The goal is a density of 3.818 g/cm³, within 0.010 g/cm³, for SrMg2As2 (P-3m1), and the setting we vary is the biaxial strain in the (0001) plane. All runs use PBE in Quantum ESPRESSO. Runs are only possible at the following settings: -3, -2, -1 and 0 %.

The first run, at 0 %, gives 3.730 g/cm³. Our current value is too low. Physics points the way here: stretching a crystal usually lowers its density. Following that, we moved to -2 % and obtained 3.841 g/cm³. The target falls between the values at -2 % and 0 %. A run at -1 %, in between, yields 3.784 g/cm³. The target of 3.818 g/cm³ lies between the results for -2 % and -1 %, two neighbouring settings, and neither is close enough to count. The search therefore ends with -2 % as the closest setting, at 3.841 g/cm³. Linear interpolation between the two results suggests the target would be reached at about -1.6 %.